A density of 5.06 g/cm³, within 0.01 g/cm³, is targeted for Li3Al2Bi2 (C2/m) by varying the biaxial strain in the (010) plane. All runs were made in VASP with PBEsol. Calculations can be carried out at -1, 0, +1 and +2 % only.

The first run, at 0 %, gives 5.14 g/cm³. The value so far is too high. Since stretching a crystal usually lowers its density, the next run uses +1 %, which gives 5.06 g/cm³. That lies within the tolerance, and no further runs were needed.